Calculations with LDA in GPAW 26.7.0 are used to find the biaxial strain in the (001) plane at which WMoSe2S2 (Pm) has a band gap of 0.426 eV, within 0.020 eV. A prior relaxation with r2SCAN+D3(BJ) provided the crystal structures for these calculations. Calculations can be performed at 0, +1, +2 and +3 % only.

The first run, at 0 %, gives 0.738 eV. With the first run at an end of the range and its value too high, only one direction is left to explore. The workflow continues with +2 %: 0.433 eV. This is within the tolerance of the target, and the search ends after two runs.